A search over the share of N replaced by C for a wanted volume per atom of TaNbN2 (Pmm2)

The question here is which share of N replaced by C gives TaNbN2 (Pmm2) a volume per atom of 11.32 Å³, to within 0.03 Å³. Calculations with PET-OMAD-S, run in UPET, are used to answer it. Calculations are available only at the following settings: 0, 25, 50, 75 and 100 %.

We begin at 75 %, which yields 11.14 Å³.

The result falls short of the target. With only one run the direction is unclear, so 25 % is tried as a second point and gives 10.79 Å³.

After a step in the wrong direction, the search reverses, and the next run at 100 % returns 11.32 Å³.

That is within the tolerance, and no further run is needed.

To close the protocol, the runs are listed below in the same order in which they were made.

```
share replaced (%)  volume per atom (Å³)
75                                 11.14
25                                 10.79
100                                11.32
```